Search among 10 crystals of space group I-4m2 for a volume per atom of 13.2 Å³ (tolerance 0.7 Å³). Each candidate run separately, PET-OMat-S in UPET.

Mean atomic mass is available for every candidate:

| candidate | mean atomic mass (u) |
|---|---|
| ZrNiRuSi2 | 61 |
| KMnIrAs2 | 87 |
| Cd5Te2S3 | 91 |
| Zn5Te2S3 | 68 |
| AlGa2In2As5 | 77 |
| Hg5Te2S3 | 135 |
| LaMnFeGe2 | 79 |
| AlIn2As3 | 80 |
| Al2InSb3 | 89 |
| Si4SnC5 | 29 |

Among crystals of space group I-4m2, those with a higher mean atomic mass have mostly had a larger volume per atom in earlier results, so the search uses mean atomic mass as a guide. LaMnFeGe2 first. Result 18.1 Å³. Above target, so lower mean atomic mass next: ZrNiRuSi2, mean atomic mass 61 u, gives 14.7 Å³. Too high, so the search moves to a lower mean atomic mass. Si4SnC5, with 29 u, gives 11.5 Å³. Result of the search: none. The target was 13.2 Å³, and the results together with the guiding rule narrowed the mean atomic mass of the wanted crystal to the range 29 u to 61 u. The untried candidates all lie outside it. Of the three runs made, the one for ZrNiRuSi2 came nearest, with 14.7 Å³.